This section looks for one among 8 crystals of space group Pnnm with a Young's modulus of 307.92 GPa, within 10.00 GPa. Candidates are calculated one at a time with PBEsol in Quantum ESPRESSO. Below, the formation energy of each candidate is given. All values stem from earlier calculations.

```
candidate,formation energy (eV/atom)
FeS2,-0.73
OsP2,-0.60
OsAs2,-0.22
CdCl2,-1.11
CaI2,-1.80
CaCl2,-2.47
FeSe2,-0.46
CaF2,-3.90
```

Earlier work on crystals of space group Pnnm gives a rule. A higher formation energy mostly means a higher Young's modulus. The search follows this rule. CaI2 is the first candidate. Its Young's modulus is 22.31 GPa. The result is too low. The next candidate is OsAs2, with a higher formation energy of -0.22 eV/atom. It gives 310.18 GPa. So this crystal meets the target of 307.92 GPa. The search stops.